### Picking one of the crystals that contain germanium by its effective hole mass

We want to find, among 10 crystals that contain germanium, one whose effective hole mass is 0.618 mₑ to within 0.040 mₑ. Each candidate is calculated in turn with r2SCAN+D3(BJ) in VASP. We start from the band gap of each candidate, which earlier calculations provide, as shown in the following table.

```
candidate,structure,band gap (eV)
SiGe3C4,P-43m,2.036
GeSnSe2S2,C2/m,0.466
SiGeBi2Te6,P31m,0.786
GeAs,C2/m,0.584
SiGeS4,Pccm,2.502
GeBiTe3,P-31m,0.514
GeO2,rutile,2.356
Si3GeS8,I-42m,1.619
CrGeTe3,R-3,0.542
K2Hg3Ge2S8,C2,1.744
```

Earlier results for crystals that contain germanium show that those with a larger band gap mostly have a larger effective hole mass, and this guides which candidate to try next.

Starting with SiGeS4, the effective hole mass is 1.777 mₑ.

Because the result is too high, we choose GeBiTe3 next, whose band gap of 0.514 eV is smaller. Its value is 0.372 mₑ.

Fitting a straight line through the two most recent results gives a band gap of about 0.862 eV, and the nearest remaining candidate, SiGeBi2Te6 at 0.786 eV, yields 0.601 mₑ.

This crystal therefore fulfils the search, which ends after three runs.